**Share of As replaced by P and the lattice parameter c of NaScAg2As2 (P-62m)**

PET-MAD-S 1.6 calculations in UPET locate the share of As replaced by P that gives NaScAg2As2 (P-62m) a lattice parameter c of 8.523 Å, within 0.010 Å. We can run calculations only at 0, 33.3, 50, 83.3 and 100 %.

At 50 %, the first run yields 8.423 Å.

The value falls short of the target. A single run gives no direction, so we try 0 % next and get 8.545 Å.

The target lies between the results at 0 % and 50 %, so the next run uses 33.3 %, between them. It gives 8.519 Å.

This lies within the tolerance around the target of 8.523 Å, so the search stops after three runs.

The runs described above appear below in chronological order.

```
share replaced (%)  c (Å)
50                  8.423
0                   8.545
33.3                8.519
```